A search among crystals that contain niobium for a prescribed formation energy

From a pool of 11 crystals that contain niobium, one candidate at a time is calculated with PBEsol in VASP, with the goal of finding a formation energy of -1.75 eV/atom to within 0.10 eV/atom.

The table below lists the previously known mean atomic mass of each candidate.

| candidate | mean atomic mass (u) |
|---|---|
| NbWMo2Ge8 (Pmmm) | 87.5 |
| NbRuN (P3m1) | 69.3 |
| TaNbBi2 (Pc) | 173.0 |
| ZrHf2Nb2N5 (R3m) | 70.4 |
| Zr2TaNbN4 (Cm) | 64.0 |
| NbVO5 (C2/m) | 32.0 |
| TiTaNb2Ru8 (R3m) | 101.9 |
| NaNbAg2Te4 (I-42m) | 105.3 |
| Ta2NbV3C6 (P-6) | 56.6 |
| BaSrZrNbO6 (Pmmm) | 50.5 |
| NbBi2O6 (Pbca) | 67.4 |

The choice of candidates is guided by the observation, from earlier results for crystals that contain niobium, that a higher mean atomic mass tends to coincide with a higher formation energy.

The initial calculation, for NbRuN, returns a formation energy of -0.27 eV/atom.

As this exceeds the target, a crystal with a lower mean atomic mass is chosen next: NbVO5, with 32.0 u, which gives -2.51 eV/atom.

A linear estimate from the last two results suggests that the target corresponds to a mean atomic mass near 44.7 u. The nearest remaining candidate is BaSrZrNbO6, with 50.5 u, which yields -3.15 eV/atom.

With BaSrZrNbO6, the result diverges from the target despite the rule of thumb, suggesting that factors other than the mean atomic mass also play a role. The search goes on. With the value too low, a higher mean atomic mass is sought, and NbBi2O6 (67.4 u) is selected. It returns -1.78 eV/atom.

Agreement with -1.75 eV/atom is achieved within the tolerance, identifying this crystal as the one sought.